We searched for the biaxial strain in the (001) plane that brought the volume per atom of Si (diamond) to 20.437 Å³, to within 0.030 Å³, using PBE calculations in VASP. Only a fixed set of settings was available for the simulations: -2.25, -1.5, -0.75 and 0 %.

The first run, at -0.75 %, gave 20.249 Å³.

The value so far was too low. Since stretching a crystal usually gives it more volume, the next run used 0 %, which gave 20.443 Å³. With that, the target of 20.437 Å³ was met, and the search stopped.